Pressure needed for a chosen band gap in PaRbF6 (Cmme)

Goal: find the pressure that gives PaRbF6 (Cmme) a band gap of 7.245 eV, to within 0.008 eV. Each run is a PBE0 calculation in VASP 6.6.1. Geometries were taken from an earlier relaxation with r2SCAN+D3(BJ). We can only run the calculations at 0, 2.5, 5 and 7.5 GPa.

Starting at 0 GPa yields 7.297 eV. After a first run at the end of the range that came out too high, only one direction is left. 5 GPa gives 7.195 eV. A linear estimate from the last two runs points to about 2.5 GPa. We run the nearest setting, 2.5 GPa, and get 7.246 eV. The result meets the tolerance. We stop here.